## ReMoSn2S8 (Pmm2): choosing the strain along [001] under uniaxial stress to reach a given volume per atom

The question here is at which strain along [001] under uniaxial stress the volume per atom of ReMoSn2S8 (Pmm2) reaches 20.77 Å³, within 0.01 Å³. I answered it with rev-vdW-DF2 calculations in VASP 6.6.1. Only a fixed set of settings could be run, namely -0.5, 0, +0.5 and +1 %.

At 0 %, the first calculation yielded 20.72 Å³. The last result was too low, and because stretching a crystal usually gives it more volume, the following run used +1 %. It returned 20.84 Å³.

A linear estimate from the last two results puts the target near +0.42 %. I used the closest available setting, +0.5 %, which gave 20.78 Å³. Since this value lies within the tolerance, no further runs were needed, and the search took three runs in total.